At which isotropic strain does the shortest interatomic distance of BaTiO3 (cubic perovskite) come to 2.118 Å? The tolerance is 0.004 Å. To answer this, I ran r2SCAN calculations in the unnamed code. Results can be computed for -3, -2.92, -0.6, 0, +5.49 and +5.95 %, but not for any other setting.

The first calculation is at 0 %. The result is 1.997 Å.

So far the result is too low. Since stretching the lattice lengthens the bonds, the next setting should be +5.49 %. The run with +5.49 % gives 2.107 Å.

A linear estimate from the last two runs puts the target near +6.039 %. The closest setting I can use is +5.95 %. The result there is 2.116 Å.

This is within the tolerance. The search is complete.